I looked for the thickness of a film with (11-20) faces that brings the mean nearest-neighbour distance of Cs2O (R-3m) to 2.6570 Å, within 0.0030 Å, using r2SCAN in VASP 6.6.1. The calculations can only be done at 6.2, 8.3, 10.3 and 12.4 Å. Any answer has to come from that set.

First run: 10.3 Å, giving 2.7099 Å. The value is above the target, but a single run doesn't show the direction. A second run at 6.2 Å gives 2.6587 Å. Good enough, as it's inside the tolerance, and the search ends there.